## A target refractive index among crystals that contain beryllium

This brief searches 10 crystals that contain beryllium for a refractive index of 2.7 within 0.1. Candidates are calculated one by one with LDA in Quantum ESPRESSO 7.5. All structures were relaxed with PBEsol before these calculations. The minimum direct gap of each candidate, from earlier calculations, is listed below.

```
candidate	structure	minimum direct gap (eV)
MgBe2N2	P-3m1	5.16
BeS	zinc blende	5.46
BeO	zinc blende	7.59
CaBe2N2	P-3m1	2.81
BeO	P4_2/mnm	7.20
BeO	rock salt	8.78
Be2CdN2	P-3m1	1.64
BeO	wurtzite	7.63
ZnBe2N2	P-3m1	3.68
BeF2	P6_222	7.90
```

Earlier results suggest that, within crystals that contain beryllium, the refractive index is mostly lower where the minimum direct gap is larger. This informs the next choice.

The first candidate is BeS, with a refractive index of 2.3. The last result is too low, so a crystal with a smaller minimum direct gap comes next: CaBe2N2, at 2.81 eV. It gives 2.4. The result falls short, so a smaller minimum direct gap is tried: Be2CdN2, at 1.64 eV, gives 2.7. Close enough to 2.7, so this crystal is the one looked for.